**Finding a crystal with a target ionisation energy among films that contain niobium**

We search 12 films that contain niobium for an ionisation energy of 4.147 eV, allowing 0.100 eV. The ionisation energy of each candidate is computed separately with r2SCAN+D3(BJ)-ATM in the unnamed code.

Earlier calculations already provide the mean nearest-neighbour distance for every candidate, listed here.

| candidate | crystal structure | film | mean nearest-neighbour distance (Å) |
|---|---|---|---|
| Li2TaNbO6(11-20) | R-3 | 5.2 Å | 1.86 |
| Na2Nb2SeO5(10-11) | – | 9 Å, Se at the surface | 2.03 |
| Sc2TaNbO8(010) | Cmmm | 6.9 Å | 1.96 |
| TaNbO5(010) | P2_1/m | 7.7 Å | 1.86 |
| Na2Nb2SO5(10-11) | – | 9 Å, S at the surface | 2.01 |
| NbGaO4(001) | P2/c | 9.9 Å | 1.88 |
| NbN(110) | I4_1md | 17.5 Å | 2.18 |
| NbVO5(010) | Cm | 3.7 Å | 1.74 |
| NaNbO3(10-11) | – | 9 Å, O at the surface | 1.95 |
| Nb2AsP(010) | Pc | 14.3 Å | 2.52 |
| YNbO4(010) | C2/c | 10.9 Å | 1.93 |
| Nb2Se3(010) | P2_1/m | 3.4 Å | 2.52 |

Earlier results for films that contain niobium show that those with a larger mean nearest-neighbour distance mostly have a lower ionisation energy. This guides the choice of candidates. First, NbGaO4(001): the result is 7.226 eV. To bring the value down, the next candidate has a larger mean nearest-neighbour distance. This is Nb2AsP(010) at 2.52 Å, giving 4.090 eV. That meets the target of 4.147 eV within the tolerance. The search ends here, after two runs.